Which of the crystals that contain cadmium has the desired band gap?

The question is which of 12 crystals that contain cadmium has a band gap of 2.24 eV, within 0.09 eV. The band gap was calculated for one candidate at a time, with LDA in CP2K 2026.2. Structural relaxation was carried out separately, with r2SCAN, prior to these calculations. The mean atomic mass of each candidate is already known and is listed below.

```
candidate          structure  mean atomic mass (u)
ZnCdSn2O6                 R3                  51.1
CdHgO2                P4/nmm                  86.2
CsCdF3      cubic perovskite                  60.5
CdCu2SiTe4              Aem2                  97.2
CdHClO                P6_3mc                  41.2
LaY2Cd3                P-3m1                 109.0
CdSe                wurtzite                  95.7
MgZn3Cd2O6                Cm                  45.1
Zn2CdSeS2              I-4m2                  64.4
CdHg2Te2Se              P3m1                 141.3
MgCdTe2                 P3m1                  98.0
Cd2HgTe2S               Imm2                 118.8
```

The choice of the next candidate is guided by earlier results for crystals that contain cadmium, in which a higher mean atomic mass mostly coincided with a smaller band gap.

1. The first candidate is Zn2CdSeS2, with a calculated band gap of 1.04 eV.
2. Too low, so MgZn3Cd2O6 was next, as its mean atomic mass of 45.1 u is lower. The result was 0.41 eV.
3. The result for MgZn3Cd2O6 moved away from the target, against the rule of thumb, so the mean atomic mass is evidently not all that counts. Since the result is below the target, I chose a crystal with a lower mean atomic mass, namely CdHClO (41.2 u), which gave 2.19 eV.

This is the crystal in question, and the search ends after three runs.